For ZrS3 (P2_1/m), the biaxial strain in the (001) plane required to bring the band gap to 1.99 eV, within 0.02 eV, was established by a series of HSE06@PBE calculations with GPAW. The atomic positions and cell parameters had been optimized with r2SCAN+D3(BJ) before these calculations were performed. No runs are possible at settings other than -2, -1, 0, +1 and +2 %.

At 0 %, a value of 2.15 eV was obtained. As the result exceeded the target and one run does not indicate the direction, a second calculation was performed at +1 %, yielding 2.23 eV. A straight line through the last two runs reaches the target at about -2.0 %. The nearest available setting, -2 %, gave 1.83 eV. The target is reached at about -0.8 % according to a straight line through the last two results. At -1 %, the closest available setting, 1.99 eV was found. The deviation from the target of 1.99 eV is smaller than the tolerance, and the search was stopped at this point.